The aim is to locate the share of As replaced by P for which AlAs (wurtzite) has a density of 3.3 g/cm³, accurate to 0.1 g/cm³, and UPET 0.3.1 calculations at the PET-OMat-S level serve this purpose. It should be kept in mind that the available settings are limited to 0, 25, 50, 75 and 100 %.

At 100 %, the initial calculation yields 2.3 g/cm³. A value that is too low at the very end of the range leaves only the settings on one side to be tried, and the search accordingly moved to 75 %, where the result was 2.7 g/cm³. The last step went in the right direction but not far enough, so the next run is made further on, at 50 %, giving 3.0 g/cm³. Linear estimation from the two most recent results places the target near 25 %. The closest setting on offer is 25 %, where the result is 3.3 g/cm³. This lies within the tolerance, and the search ended there.